We used VASP 6.6.1 with PBEsol+U to work out which share of Hf replaced by Ti gave ZrHf3O8 (P-42m) a density of 9.7 g/cm³, allowing 0.2 g/cm³ either way. Only the settings 0, 33.3, 66.7 and 100 % are admissible for the calculations.

At 66.7 %, the starting point, the calculation gave 6.6 g/cm³. The value was below the target, but a single point did not show the direction, so we tried 100 % next and got 5.0 g/cm³. From the last two runs, a linear estimate gave about 2 %. We could not run exactly there, so we took 0 % and got 9.6 g/cm³. That landed within the tolerance, which ended the search.